We now use SevenNet 0.13.0 and SevenNet-l3i5 to find out at what biaxial strain in the (0001) plane the density of GaInS3 (R32) comes to 4.454 g/cm³, allowing a tolerance of 0.006 g/cm³. Runs are possible at -0.8, 0, +0.8 and +1.6 %, and at no other settings in between or beyond these.

The first run, at -0.8 %, gives 4.494 g/cm³. With the value currently too high, we can use the fact that stretching a crystal usually lowers its density. This points us to +0.8 %, which gives 4.409 g/cm³.

If we draw a straight line through the last two results, it meets the target at roughly -0.05 %. We therefore run at 0 %, the closest available setting, and get 4.451 g/cm³. This is within the tolerance, so the search ends here.